Tuning the minimum direct gap of Al2InAsP2 (I-4m2) through the biaxial strain in the (001) plane

At which biaxial strain in the (001) plane does Al2InAsP2 (I-4m2) reach a minimum direct gap of 1.66 eV, within 0.01 eV? This is answered with PBEsol calculations in VASP. Only the settings -3, -1.5, 0, +1.5 and +3 % are available for calculation.

Starting at 0 %, the result is 1.68 eV. This value is too high. One run does not show which way to move, so a second run is made at -1.5 %. It gives 1.71 eV.

The last two runs, joined by a straight line, point to about +1.0 %. The closest available setting, +1.5 %, gives 1.63 eV. The search ends without a setting that meets the tolerance. The two neighbouring settings 0 % and +1.5 % bracket the target of 1.66 eV. Their results both lie outside the tolerance. The closest result is 1.68 eV, obtained with 0 %. Interpolating linearly between them gives about +0.6 %.